# The share of C replaced by Ge at which SiC (wurtzite) attains a given lattice parameter c

The task is to find the share of C replaced by Ge that brings the lattice parameter c of SiC (wurtzite) to 5.94 Å, within 0.07 Å, with PBE calculations in VASP 6.6.1. No settings other than 0, 50, 75 and 100 % were accessible to the calculations.

Starting at 75 %, the result is 6.23 Å. This is too high, and a single run does not show which way to go, so a second run is made at 100 %. It gives 6.51 Å. A straight line through the last two runs reaches the target at about 49 %. The nearest available setting, 50 %, gives 5.95 Å. This lies within the tolerance, and the search ends after three runs.